For BC2N (P222_1), the pressure is varied until the lattice parameter a reaches 3.5954 Å within 0.0009 Å. Each run is a PBE calculation in VASP 6.6.1. No values are stored for settings other than 0, 2, 4 and 6 GPa.

Starting at 4 GPa gives a value of 3.5891 Å. So far the result is too low, and pressure usually shortens the lattice parameters. This points to 0 GPa as the next setting. It gives 3.6016 Å. Drawing a straight line through the last two results puts the target near 2.0 GPa. The closest setting on offer, 2 GPa, gives 3.5953 Å. With the target of 3.5954 Å met within the tolerance, the search ends.